**The biaxial strain in the (11-20) plane at which ZnS (P6_3mc) attains a chosen mean nearest-neighbour distance**

Here the question is at which biaxial strain in the (11-20) plane the mean nearest-neighbour distance of ZnS (P6_3mc) comes to 2.3475 Å (within 0.0008 Å). Calculations with Stillinger-Weber in LAMMPS provide the answer. Runs are available at -0.8, 0, +0.8 and +1.6 % and at no other settings.

A first run at 0 % returns 2.3406 Å.

The value so far is too low. Since stretching a crystal usually moves its atoms apart, the next run moved to +1.6 %, which gave 2.3470 Å. The value 2.3470 Å at +1.6 % is close enough to 2.3475 Å, which completes the search in two runs.